### Finding the strain along [100] under uniaxial stress at which ZnBe3SeO3 (Pm) reaches a target minimum direct gap

For ZnBe3SeO3 (Pm), we look for the strain along [100] under uniaxial stress that brings the minimum direct gap to 0.28 eV, within 0.01 eV. The runs are done with PBEsol in Quantum ESPRESSO 7.5. Runs can only be done at -1.5, -0.75, 0, +0.75 and +1.5 %. Nothing in between is available.

Starting at -1.5 %, the calculation returns 0.42 eV.

With the first run at an extreme setting giving too high a value, there was only one way to go, and -0.75 % was run next, giving 0.38 eV.

Not far enough yet, so the search moves on to 0 %, which gives 0.33 eV.

A straight line through the last two runs reaches the target at about +0.75 %. The nearest available setting is +0.75 %, which gives 0.28 eV.

The target of 0.28 eV is met within the tolerance, and the search finishes after four runs.

For reference, the runs are collected here in the order in which they were carried out.

| strain (%) | minimum direct gap (eV) |
|---|---|
| -1.5 | 0.42 |
| -0.75 | 0.38 |
| 0 | 0.33 |
| 0.75 | 0.28 |